Finding the strain along [100] under uniaxial stress that gives Sc3InN4 (P2_1/m) a chosen uniaxial stress

The question: at which strain along [100] under uniaxial stress does the uniaxial stress of Sc3InN4 (P2_1/m) reach -4.58 GPa, within 0.40 GPa? Calculations with SevenNet-l3i5+D3(BJ) in SevenNet answer it. Runs are available only at -1.5, -0.75, +0.75 and +1.5 %.

We begin at +0.75 %. The result is 2.16 GPa. So far the value is too high. We know that more stretching needs more tensile stress. The search therefore moves to -0.75 %. The result is -2.21 GPa. A linear estimate from the last two runs points to about -1.56 %. The closest setting we can use is -1.5 %. The result there is -4.48 GPa. The target was -4.58 GPa. This result lies within the tolerance, so we stop after three runs.

Here is the full list of runs, in the order in which they were made.

```
strain (%)  uniaxial stress (GPa)
0.75                         2.16
-0.75                       -2.21
-1.5                        -4.48
```